We want a crystal with a maximum zone-centre phonon frequency without LO shift of 217 cm⁻¹, give or take 20 cm⁻¹, from a set of 10 crystals of space group R3m. Each candidate gets its own PBE calculation in the unnamed plane-wave code. Here is the volume per atom of each candidate, from earlier calculations.

| candidate | volume per atom (Å³) |
|---|---|
| ZrSi4C5 | 11.6 |
| HfGe2Sn | 29.5 |
| InAlN2 | 13.3 |
| Mg4Se3O | 23.0 |
| CrAgTe2 | 26.5 |
| Si2Ge2Sn | 24.7 |
| V2MnCoAs2 | 14.1 |
| CrAgSe2 | 21.4 |
| Al2Ga3AsP4 | 21.4 |
| CrAgS2 | 18.5 |

Earlier results for crystals of space group R3m show that those with a larger volume per atom mostly have a lower maximum zone-centre phonon frequency without LO shift. We use this to choose the next candidate. Candidate one is Mg4Se3O, which gives 562 cm⁻¹. That is too high, so next is a crystal with a larger volume per atom. This is HfGe2Sn, at 29.5 Å³, and it gives 210 cm⁻¹. That matches 217 cm⁻¹ within the tolerance, so this is our crystal.